The target was an effective hole mass of 0.33 mₑ, within 0.04 mₑ, among 10 crystals that contain nitrogen. Each candidate was calculated separately with revPBE in Quantum ESPRESSO. Before these calculations, all structures had been relaxed using PBEsol.

Values of the band gap, taken from earlier calculations, were available for all candidates and are listed below.

```
candidate	structure	band gap (eV)
ScN	P6_3/mmc	0.47
LiPN2	I-42d	3.92
Ga5InN6	Cm	1.36
Al2InB2N5	R3m	0.99
YAl2GaN4	P-42m	1.96
Si3Ge3N8	R-3m	1.85
AlGaB2N4	P3m1	2.97
YGa5N6	Cm	1.74
Sc3Al3In2N8	Cm	1.70
B6PN5	R3	3.72
```

The choice of candidates followed earlier results for crystals that contain nitrogen, in which a larger band gap mostly came with a larger effective hole mass.

Al2InB2N5 was calculated first and gave 0.71 mₑ. This was too high, so a crystal with a smaller band gap came next: ScN, with 0.47 eV. It gave 0.35 mₑ. The result matched the target of 0.33 mₑ within the tolerance, so this crystal was the one sought.